Density of NiSe2 (CdI2 type) as a function of share of Ni replaced by Pt

We search for the share of Ni replaced by Pt that brings the density of NiSe2 (CdI2 type) to 9.22 g/cm³. The tolerance is 0.10 g/cm³. All runs use r2SCAN+rVV10 in the unnamed code. The settings available for runs are 0, 33.3, 66.7 and 100 %, and no others.

At 0 %, the first run yields 6.64 g/cm³. The first run at an extreme setting gave a value that was too low. This leaves settings on one side only. We therefore try 66.7 %. The result is 8.55 g/cm³. The last two runs, joined by a straight line, hit the target near 90 %. The closest available setting is 100 %, which gives 9.23 g/cm³. The result lies within the tolerance. No further runs are needed.

The table gives each run in the sequence in which it was done.

| share replaced (%) | density (g/cm³) |
|---|---|
| 0 | 6.64 |
| 66.7 | 8.55 |
| 100 | 9.23 |